### Pressure needed for a target volume per atom in Ga2TeS (P4/mmm)

Target: volume per atom of Ga2TeS (P4/mmm) at 20.64 Å³ ± 0.06 Å³. Variable: pressure. Method PBEsol, program ABINIT. Runs are available only at 0, 1, 2 and 4 GPa.

The first calculation, at 0 GPa, gives 21.24 Å³. Value so far is too high. Since pressure lowers the volume per atom, the next setting is 2 GPa, which gives 20.65 Å³. This is within the tolerance around the target of 20.64 Å³, so the search ends here after two runs.